### The maximum atomic spin moment of MnCoNiPd (Pmm2) as a function of the biaxial strain in the (010) plane

For MnCoNiPd (Pmm2), the aim is a maximum atomic spin moment of 3.20 μB, within 0.01 μB, and the quantity to be varied is the biaxial strain in the (010) plane. The calculations were carried out at the WC level in FLEUR MaX-R8.1. The geometries used here are those obtained from an earlier relaxation with PBEsol. Calculations are, however, available only at -1, 0, +1 and +2 %, so the answer must be drawn from these settings alone.

We begin at 0 %, which gives 3.24 μB.
The value exceeds the target. Since one run alone does not reveal the direction of change, a further calculation is performed at -1 %, yielding 3.20 μB.
With the target met to within the tolerance, nothing further is required.